Problem: at which strain along [1-100] under uniaxial stress does the volume per atom of Ru (hcp) reach 13.442 Å³, to within 0.020 Å³? This is answered by calculations with PBEsol in the unnamed code. Calculations can only be run at the following settings: 0, +1.2, +2.4 and +3.6 %.

Run 1 at 0 %: 13.318 Å³. The current result is too low. Given that stretching a crystal usually gives it more volume, +1.2 % is the sensible next choice, and it yields 13.407 Å³.

Since the last step did not go far enough, +3.6 % is tried next, giving 13.589 Å³. With the target between the values at +1.2 % and +3.6 %, we take +2.4 % and find 13.498 Å³. No setting meets the tolerance. The neighbouring settings +1.2 % and +2.4 % give results either side of the target of 13.442 Å³, but neither lies close enough. The nearer is +1.2 %, with 13.407 Å³, and a straight line between the two results reaches 13.442 Å³ at about +1.7 %.

The runs described above are collected in the following table, in the order they were performed.

| strain (%) | volume per atom (Å³) |
|---|---|
| 0 | 13.318 |
| 1.2 | 13.407 |
| 3.6 | 13.589 |
| 2.4 | 13.498 |